We look for the pressure that gives Cr2AsP (P-6m2) a maximum atomic spin moment of 2.071 μB, within 0.010 μB. Each run is an optB88-vdW calculation in SIESTA 5.4.2. Structure relaxation was a separate step. It used another method, PBE. Only the settings 0, 1.5, 3, 4.5 and 6 GPa can be used for the runs.

The search starts at 0 GPa, with a result of 2.255 μB. Our first run took an end setting. The value came out too high. So we can only move in one direction. We try 3 GPa and get 2.131 μB. A linear estimate from the last two runs gives about 4.5 GPa. The nearest setting available is 4.5 GPa. There we get 2.076 μB. That meets the target of 2.071 μB. No more runs are needed.